The aim is to find which of 11 crystals that contain calcium has a maximum zone-centre phonon frequency without LO shift of 727 cm⁻¹, to within 30 cm⁻¹. The maximum zone-centre phonon frequency without LO shift is calculated for one candidate at a time with r2SCAN in the unnamed code. Earlier calculations give the following values of volume per atom for the candidates.

```
candidate,structure,volume per atom (Å³)
CaMgSi2O6,C2/c,10.988
SrCaO4,I422,12.595
CaCd3O4,Pm-3m,13.177
CaS,rock salt,23.097
Ca2In2O5,Pmm2,15.528
CaLa2SiO6,R-3,12.379
Ca6SnBiN2,Fm-3m,23.281
Sr2CaGa3Si3H3,R3,18.182
CaF2,P-62m,12.118
CaSeO4,Cmcm,13.935
CaCuSe2,P4/mmm,22.974
```

In earlier work on crystals that contain calcium, those with a larger volume per atom were mostly found to have a lower maximum zone-centre phonon frequency without LO shift. Candidates are picked with this in mind.

First to be calculated is CaMgSi2O6, with a maximum zone-centre phonon frequency without LO shift of 1069 cm⁻¹. The result lies above the target. The next choice, Ca2In2O5, has a larger volume per atom of 15.528 Å³ and gives 737 cm⁻¹. This is the crystal that was sought, and the search ends here.